The task is to pick, from 9 crystals that contain boron, the one whose band gap is 1.18 eV within 0.10 eV. We work through the candidates one by one, using PBE+D3(BJ) in VASP. Here is the volume per atom for each candidate, as found in earlier calculations.

```
candidate    structure  volume per atom (Å³)
TiB        zinc blende                 14.74
BP               P-6m2                 15.62
CaB6             Pm-3m                  9.97
BP         zinc blende                 11.43
LaB6             Pm-3m                 10.01
BN                Fmm2                  9.02
Zr2BAs3           P3m1                 18.38
BN                Cmcm                  9.00
ZrB2            P6/mmm                 10.02
```

For crystals that contain boron, earlier results suggest that a larger volume per atom usually goes with a smaller band gap. This helps us decide which candidate to try. We start with Zr2BAs3. The calculation gives 0.00 eV. To bring the value up toward the target, we try BP (P-6m2), with a smaller volume per atom of 15.62 Å³. The result is 0.55 eV. If the volume per atom and the result were linked by a straight line, the target would sit at about 12.46 Å³. We choose BP (zinc blende), whose volume per atom of 11.43 Å³ is closest, and get 1.21 eV. This lies within the tolerance, so the search ends with this crystal.